Which of 12 crystals that contain aluminium has a band gap of 3.12 eV, within 0.10 eV? Candidates are calculated one after another with LDA in ABINIT. The crystal structures had been relaxed with PBEsol before these calculations. Below, the candidates appear with their mean atomic mass, which is known in advance.

```
candidate   structure  mean atomic mass (u)
Sc2AlNi3        P-3m1                 48.83
Al5GaN6          P31m                 24.06
Al3GaP4            Cm                 34.32
Al3Cu            R-3m                 36.12
AlGa2SbAs2      I-4m2                 73.01
YAl7N8           Cmmm                 24.36
HfAlPd2       Heusler                104.58
Al2GaAsP2        P3m1                 43.43
AlPt            P2_13                111.03
GaAlSb2         P-4m2                 85.06
YAl3N4           R-3m                 28.23
Sc8AlInN10       P4/m                 32.08
```

Within crystals that contain aluminium, earlier results link a higher mean atomic mass to a smaller band gap in most cases, which guides the choice of candidates.

1. A first calculation, for Al3GaP4, yields 1.52 eV.
2. With the result too low, Al5GaN6 is chosen for its lower mean atomic mass of 24.06 u. It returns 3.81 eV.
3. The last two points, taken on a straight line, suggest a mean atomic mass of about 27.15 u. The best remaining match is YAl3N4, with 28.23 u, and its result is 0.41 eV.
4. Since the result falls short of the target, YAl7N8 follows, its mean atomic mass being lower at 24.36 u. The result is 3.17 eV.

This crystal matches the target of 3.12 eV and is the one that was looked for. The search ends after four runs.